### Finding the isotropic strain that gives PtSe2 (CdI2 type) the wanted pressure

For PtSe2 (CdI2 type), we search for the isotropic strain that gives a pressure of 4.0 GPa within 0.4 GPa, calculating each setting with PBEsol in the unnamed plane-wave code. Keep in mind that calculations are available only at -3, -2.5, -2, -1.5, -1, -0.5, +0.5, +1.5, +2, +2.5 and +3 %, so the answer has to be one of these settings.

The first run, at +0.5 %, gives -1.4 GPa. So far the result is too low. Recall that compressing the lattice raises the pressure. Following that, we try -0.5 % next and obtain 1.6 GPa. A linear estimate from the last two points puts the target near -1.30 %. We take the closest setting, -1.5 %, and obtain 5.2 GPa. The linear estimate through the last two runs is about -1.17 %. At -1 %, the nearest setting available, the result is 3.3 GPa. Between -1.5 % and -1 % there is no further setting to try, and neither of them is within the tolerance of the target, which lies between their results. The best we can report is -1 %, giving 3.3 GPa. If we draw a straight line between the two results, it crosses 4.0 GPa near -1.18 %.